We want the band gap of GaPO4 (P3_121) to equal 6.70 eV, within 0.01 eV. The setting we vary is the biaxial strain in the (0001) plane. Each run is an HSE06@PBE calculation in GPAW 26.7.0. The structures used here were not relaxed with the same method. They were relaxed beforehand with LDA. Only the following settings can be chosen for a run: 0, +1.2, +2.4 and +3.6 %.

The first run is at 0 %. It gives 6.81 eV. The first run sat at one end of the range of settings, and its result came out too high. That leaves settings on one side only. The next run, at +2.4 %, gives 6.71 eV. This result is within the tolerance. No more runs are needed.